## Searching among crystals that contain aluminium for a given formation energy

Among 13 crystals that contain aluminium, we look for one whose formation energy comes to -0.527 eV/atom, allowing 0.100 eV/atom. The formation energy is obtained with PBE in VASP 6.6.1, candidate by candidate. Earlier calculations give the mean nearest-neighbour distance of each candidate, as listed in the following table.

```
candidate   structure  mean nearest-neighbour distance (Å)
Al2InSb3         P3m1                                 2.72
AlGaIn6P8        Amm2                                 2.57
Al6AsP5          P3m1                                 2.39
Sc2Al3InN6         Cm                                 2.10
Y2AlBN4            Cm                                 1.78
Al2GaInN4          P1                                 1.95
Al3CoRh2        P-3m1                                 2.53
Sc2AlRuO6          R3                                 1.97
Al6GaAs6P         R3m                                 2.46
Al4Ga3BN8          Pm                                 1.83
MnAl4Au          I422                                 2.63
MgAl2O4          Pnma                                 1.87
YScAl3GaN6         C2                                 2.07
```

Among crystals that contain aluminium, a larger mean nearest-neighbour distance has mostly gone together with a higher formation energy in earlier results, and the search makes use of this. We begin with Al2InSb3, which gives -0.138 eV/atom. Being too high, the value points to a smaller mean nearest-neighbour distance. Accordingly, AlGaIn6P8 (2.57 Å) is calculated next, giving -0.007 eV/atom. With AlGaIn6P8, the result departs from the target rather than approaching it. This shows that the mean nearest-neighbour distance is not all that matters, and the search continues. Since the value exceeds the target, the search moves to Al6AsP5, whose mean nearest-neighbour distance of 2.39 Å is smaller. Its result is -0.598 eV/atom. Since this falls within the tolerance, the search is complete and this crystal is the answer.